Out of 11 crystals of two elements, the aim was to find one with a minimum direct gap of 1.32 eV, allowing 0.20 eV. Candidates were calculated one after another with vdW-DF3-opt1 in Quantum ESPRESSO. The table below lists the mean nearest-neighbour distance of each candidate, taken from earlier calculations.

| candidate | structure | mean nearest-neighbour distance (Å) |
|---|---|---|
| HfS2 | CdI2 type | 2.54 |
| WO3 | P4/nmm | 1.84 |
| AlAs | wurtzite | 2.46 |
| ZnS | P6_3mc | 2.32 |
| HfO2 | Pbca | 2.05 |
| CaC2 | C2/m | 1.69 |
| SiO2 | rutile | 1.77 |
| HfSe2 | CdI2 type | 2.66 |
| ZrO2 | P2_1/c | 2.09 |
| ZnTe | wurtzite | 2.63 |
| Sb2S3 | P-3m1 | 2.71 |

Among crystals of two elements, earlier results showed that the minimum direct gap was mostly smaller where the mean nearest-neighbour distance was larger. The search followed this trend.

For the first candidate, HfO2, the calculation gave 4.36 eV.

Since the last result was too high, a candidate with a larger mean nearest-neighbour distance was taken. For Sb2S3 (2.71 Å), 0.35 eV was obtained.

The linear estimate from the last two runs was a mean nearest-neighbour distance of about 2.55 Å. Among the crystals left, HfS2, at 2.54 Å, was nearest, and its calculation gave 1.75 eV.

From the last two results, a linear estimate gave a mean nearest-neighbour distance of about 2.59 Å. Of those not yet calculated, ZnTe was nearest at 2.63 Å. It gave 1.19 eV.

This crystal fell within the tolerance, so the search was complete after four runs.